At which thickness of a film with (001) faces does the minimum direct gap of BaO (rock salt) reach 2.199 eV, within 0.005 eV? This is determined by calculations with PBE in GPAW 26.7.0. The crystal structures had been relaxed beforehand with PBEsol. Calculations can be carried out at 8.4, 11.2, 14 and 16.8 Å and at no other settings.

The search begins at 8.4 Å, which gives 2.096 eV.
Since the first run, at the outermost setting, came out too low, the search is confined to the settings on one side of it. The next run, at 14 Å, gave 2.152 eV.
The value moved toward the target without reaching it. At 16.8 Å, further along, 2.198 eV is obtained.
This is within the tolerance, and the search ends.